Finding the biaxial strain in the (001) plane that gives TaRuWMo (F-43m) a wanted volume per atom

The aim is to find the biaxial strain in the (001) plane at which TaRuWMo (F-43m) has a volume per atom of 15.619 Å³, to within 0.030 Å³. Runs are made with PBEsol in VASP 6.6.1. Only the following settings can be run: 0, +1, +2 and +3 %.

The first run, at +2 %, gives 15.812 Å³. The value so far is too high. Since stretching a crystal usually gives it more volume, the next setting should lie on the side that corrects this, so the next run uses 0 %. It gives 15.441 Å³. A linear estimate through the two latest runs points to about +1.0 %. Taking the nearest setting, +1 %, we obtain 15.625 Å³. With this, the target 15.619 Å³ is met within the tolerance. The search is complete.